### Finding the strain along [1-100] under uniaxial stress that gives MgCdGeSnO6 (R3) a chosen minimum direct gap

The task is to find the strain along [1-100] under uniaxial stress at which MgCdGeSnO6 (R3) has a minimum direct gap of 1.751 eV, to within 0.003 eV. The calculations use RPBE in SIESTA. The atomic positions and cell shapes come from an earlier relaxation with PBEsol. Only the following settings are available for runs: -2, -1, 0, +1 and +2 %.

A first calculation at 0 % yields 1.732 eV. Too low, but a single point says nothing about the slope. We therefore run at +1 %, which gives 1.697 eV. The linear estimate from the last two runs is about -0.5 %. The nearest setting we can use is -1 %, and it yields 1.745 eV. Not far enough yet. The next setting along the same direction is -2 %, and it gives 1.752 eV. Since this is within the tolerance, the search is finished after four runs.